We want to find the strain along [001] under uniaxial stress at which the volume per atom of CsRbTeI6 (F-43m) reaches 43.418 Å³, within 0.040 Å³. We answer this with calculations using PBEsol in GPAW. Only the following settings are possible for the runs: 0, +1.5, +3 and +4.5 %.

We start at 0 %. The result is 42.930 Å³. It is known that stretching a crystal usually gives it more volume. The current value is too low, so the next setting was +1.5 %. This run gave 43.153 Å³.

A straight line through the last two runs reaches the target at about +3.3 %. The nearest setting we can use is +3 %. It gives 43.433 Å³. This is within the tolerance, and the search is finished.